For SiGe3O8 (C2/m), the question is which share of Ge replaced by Sn gives a volume per atom of 11.148 Å³ within 0.100 Å³. Each run is a MACE-MPA-0+D3(BJ) calculation in MACE. Calculations are available only at 0, 33.3, 66.7 and 100 %.

The first run, at 33.3 %, gives 9.769 Å³.
Too low so far. A second run at 100 % fixes the direction and gives 11.111 Å³.
This value is close enough to 11.148 Å³, so no further runs are needed. Total: two runs.